For MgCdS2 (R-3m), the question is which pressure gives a lattice parameter c of 18.44 Å, to within 0.04 Å. It is answered with PBE calculations in CP2K. No settings other than 0, 4, 8 and 12 GPa are available for calculation.

At 0 GPa, the first result is 18.74 Å. The value so far is too high. Since pressure usually shortens the lattice parameters, the next setting is 4 GPa, which gives 18.44 Å. This is within the tolerance, so the search ends.